**The mean nearest-neighbour distance of Al2O3 (R-3c) as a function of biaxial strain in the (0001) plane**

For Al2O3 (R-3c), we need the biaxial strain in the (0001) plane at which its mean nearest-neighbour distance comes to 1.8720 Å within 0.0010 Å. We find it with PBEsol runs in Quantum ESPRESSO. Only the settings 0, +0.8, +1.6 and +2.4 % are available for runs.

Starting at 0 %, the calculation yields 1.8635 Å. The value so far is too low. Since stretching a crystal usually moves its atoms apart, the next run uses +0.8 %, which gives 1.8725 Å.

Since this falls within the tolerance, no further run is needed. Exactly 1.8720 Å should lie near +0.756 %, by interpolation between the runs.